Target: a density of states near the Fermi level of 0.643 states/eV per atom, within 0.020 states/eV per atom, among 9 crystals of four elements. Each candidate is calculated in turn using HSE12 in the unnamed code. Before the calculations, the structures were relaxed using r2SCAN.

Listed below is the mean atomic mass of each candidate, known beforehand.

```
candidate	mean atomic mass (u)
ZrHf2WN4 (P3m1)	86.01
TiTaCN (Pmm2)	63.71
AlGa3PN3 (P3m1)	38.64
TaWCN (Pmm2)	97.70
HfTaNbRu3 (P4mm)	125.93
TaMoCN (Pmm2)	75.73
ZrTaNbRu3 (P4mm)	111.38
AlSb3PN3 (P3m1)	58.16
TiTaNbRu3 (P4mm)	104.16
```

The choice is guided by earlier results for crystals of four elements: where the mean atomic mass is higher, the density of states near the Fermi level is mostly higher too.

1. Candidate one is ZrHf2WN4: 0.160 states/eV per atom.
2. As the value is below the target, HfTaNbRu3 is chosen next for its higher mean atomic mass of 125.93 u. It yields 0.655 states/eV per atom.

This crystal is the one sought, and the search ends.